The objective is a lattice parameter a of 2.8726 Å for MoN (P6_3/mmc), to within 0.0010 Å, by adjusting the share of Mo replaced by Na. Each run is an r2SCAN calculation in the unnamed code. Calculations are available only at the following settings: 0, 2.78, 6.25 and 25 %.

A first calculation at 0 % yields 2.8458 Å. With the first run at the limit of the range giving too low a value, the remaining settings all lie on one side of it. Of these, 6.25 % is taken next. The result is 2.8543 Å. From a straight line through the previous two points, the target should be reached at roughly 19.7 %. The next run, at 25 %, gives 2.8722 Å. The result agrees with the target of 2.8726 Å within the tolerance, so no further runs are needed.

The table below lists each run described above, in the order performed.

| share replaced (%) | a (Å) |
|---|---|
| 0 | 2.8458 |
| 6.25 | 2.8543 |
| 25 | 2.8722 |